The task was to identify which of 11 crystals of space group P-3m1 has a formation energy of −0.7950 eV/atom within 0.0700 eV/atom. The formation energy was computed successively for individual candidates with optB88-vdW in SIESTA 5.4.2. The following table gives the known mean atomic mass of each candidate.

```
candidate,mean atomic mass (u)
Y2InN3,56
Sc2Ge2Te5,97
Y3Zn2Tl,100
Ga2Ge2Se5,76
Al2InN3,35
Ba3HfTi2O9,55
SnSiO4,35
Ni2SnBi,111
GeSb4Te7,121
Ga2Ge2Te5,103
SiGeO4,27
```

For crystals of space group P-3m1, earlier results indicate that the formation energy is mostly higher where the mean atomic mass is higher. The search made use of this relation.

For Y2InN3, the first candidate, the calculation yields −1.4829 eV/atom. To raise the result, we selected a crystal with a higher mean atomic mass: Sc2Ge2Te5, at 97 u. Its calculation yields −0.7541 eV/atom. The result lies within the tolerance, and this crystal is therefore the one sought.